The task was to find a crystal with a density of 7.97 g/cm³, within 0.20 g/cm³, among 17 crystals of space group C2/m that contain arsenic. Calculations used MACE-MPA-0 in MACE, one crystal after another. The mean atomic mass was already known for every candidate. It is listed below.

| candidate | mean atomic mass (u) |
|---|---|
| BaNi2As2 | 80.91 |
| KBaFe4As4 | 69.95 |
| CsNdNi4As4 | 81.16 |
| Cd2As2O7 | 44.24 |
| SrCaNi4As4 | 66.22 |
| Bi4AsBrO4 | 105.47 |
| Na4PdPtAs4 | 69.31 |
| Ta2As3P | 102.94 |
| WAs2 | 111.23 |
| Mg2As2O7 | 28.22 |
| Ba3Cd2As4 | 104.06 |
| CsYNi4As4 | 75.63 |
| Li8AlGaIn4As2 | 47.58 |
| Ga2AsP | 61.34 |
| CsLaNi4As4 | 80.63 |
| TaAsP | 95.62 |
| MoAs2 | 81.93 |

Earlier results for crystals of space group C2/m that contain arsenic showed a pattern. Those with a higher mean atomic mass mostly had a higher density. This guided the choice.

1. The first candidate was KBaFe4As4. Its density came out as 5.97 g/cm³.
2. That was too low. So a crystal with a higher mean atomic mass came next: TaAsP, with 95.62 u. It gave 9.40 g/cm³.
3. A linear estimate placed the target at a mean atomic mass of about 84.92 u. Among the remaining crystals, MoAs2 was closest at 81.93 u. It came out at 7.94 g/cm³.

This crystal met the target of 7.97 g/cm³. The search ended.